For 13 crystals of space group R3m, the question is which one has a Debye temperature of 294.23 K within 20.00 K. Runs use SevenNet-l3i5 with SevenNet 0.13.0, one crystal at a time.

Known mean nearest-neighbour distance of the candidates, from earlier calculations:

```
candidate,mean nearest-neighbour distance (Å)
Al2Cu2Pt,2.564
CaZrAu2Sn2,2.824
HfWSiC,2.300
Cs2TiI3Br3,2.948
NbCu3Se3S,2.386
Mg2Zn3TeSe4,2.538
Y2Sc2GaN5,2.303
Al2CO,1.927
AlBN2,1.659
Cs2HfI3Br3,3.038
Mg2Zn3O5,1.998
TiTaSiC,2.283
CaHfO2F2,2.161
```

The candidates are crystals of space group R3m. Earlier results for crystals of space group R3m indicate that a larger mean nearest-neighbour distance mostly comes with a lower Debye temperature, and this guides which candidate is tried.

Y2Sc2GaN5 comes first and gives 586.73 K. This is too high, so a crystal with a larger mean nearest-neighbour distance is next: CaZrAu2Sn2, with 2.824 Å. It gives 174.12 K. Linear estimate: a mean nearest-neighbour distance of about 2.672 Å. The nearest remaining candidate, Al2Cu2Pt (2.564 Å), gives 324.01 K. The search did not find the wanted crystal. Its mean nearest-neighbour distance should fall between 2.564 Å and 2.824 Å, going by the rule followed and the results from three runs. No candidate left untried lies in that interval. The closest result was for Al2Cu2Pt, with 324.01 K.